At which strain along [0001] under uniaxial stress does the uniaxial stress of Au (P6_3/mmc) reach 0.446 GPa, within 0.100 GPa? We answer this with calculations using PET-MAD-S 1.6 in UPET. For this question, the runs are limited to -1.5, -0.75, +0.75 and +1.5 %. Other settings cannot be computed here.

The first run, at -0.75 %, gives -0.672 GPa. So far the value is too low. Here some physics helps: more stretching needs more tensile stress. Following that, we try +0.75 % and get 0.471 GPa. This falls within the tolerance, so the search is finished. For exactly 0.446 GPa, interpolation between the runs gives a setting of about +0.717 %.